I ask at which biaxial strain in the (010) plane the volume per atom of MoSnS4 (Pmma) reaches 20.224 Å³, within 0.040 Å³, and answer this with rev-vdW-DF2 calculations in VASP. Only the settings -0.8, 0, +0.8 and +1.6 % could be computed, so the answer has to be chosen from among them.

A first calculation at 0 % results in 19.990 Å³. At this point my result was too low. It is known that stretching a crystal usually gives it more volume, so the next setting I chose was +1.6 %, and it yielded 20.480 Å³. A straight line through the last two runs reaches the target at about +0.76 %. The nearest available setting is +0.8 %, which gives 20.236 Å³. This matches the target of 20.224 Å³ within the tolerance, so I stopped the search after three runs.